The aim here is an electron affinity of 4.02 eV for Si (diamond), accurate to 0.02 eV, and the setting to vary is the thickness of a hydrogen-capped film with (001) faces. All runs use LDA in SIESTA. We should keep in mind that runs can only be made at the following settings: 4.1, 6.8, 9.6 and 12.3 Å.

We begin at 6.8 Å and obtain 3.82 eV. That is too low, and from one run we cannot tell which way to go. So we try 12.3 Å as well, which gives 4.10 eV. The target is enclosed by the runs at 6.8 Å and 12.3 Å. A run at 9.6 Å, between the two, gives 4.02 eV. That lies within the tolerance of the target, so the search ends here.